This section finds the pressure giving CaInH2N (P-6m2) a lattice parameter a of 3.518 Å, within 0.002 Å, using vdW-DF-cx calculations in SIESTA. The data set contains runs at 0, 1, 2 and 3 GPa and at no other settings.

At 0 GPa, the first calculation yields 3.547 Å. Value so far: too high. Physically, pressure usually shortens the lattice parameters. The search therefore moves to 2 GPa, with the result 3.517 Å. This value meets the target within the tolerance, and the search is finished after two runs. Interpolating between the calculated points gives about 1.93 GPa for exactly 3.518 Å.